Finding the biaxial strain in the (001) plane at which ZrO2 (I4_1/amd) has a desired minimum direct gap

The aim was to find the biaxial strain in the (001) plane at which ZrO2 (I4_1/amd) attained a minimum direct gap of 4.548 eV within 0.020 eV. Calculations were performed with SCAN in VASP. Only the settings -1.5, 0, +1.5 and +3 % were available for the calculations.

The starting point was 0 %, with a result of 4.696 eV. The result exceeded the target. Since one run could not indicate the direction, a further run followed at -1.5 %, which gave 4.861 eV. Drawing a straight line through the last two points gave an estimate of about +1.3 %. The nearest available setting was +1.5 %, which gave 4.540 eV. The target of 4.548 eV was thus met within the tolerance, and no further runs were made.